**Tuning the band gap of HfSnSe2S2 (P3m1) through the pressure**

The band gap of HfSnSe2S2 (P3m1) is to be brought to 0.64 eV, within 0.01 eV, by choosing the pressure. Calculations use PBE+D3(BJ) in VASP. Only the settings 0, 1, 2 and 4 GPa are available for calculation.

At 2 GPa, the first run yields 0.54 eV.
Too low a value results. A second run at 1 GPa is made to find the direction and gives 0.59 eV.
From a straight line through the last two results, the target lies at about 0.0 GPa. The next run is at 0 GPa and gives 0.63 eV.
This result matches the target of 0.64 eV within the tolerance. The search ends here, after three runs.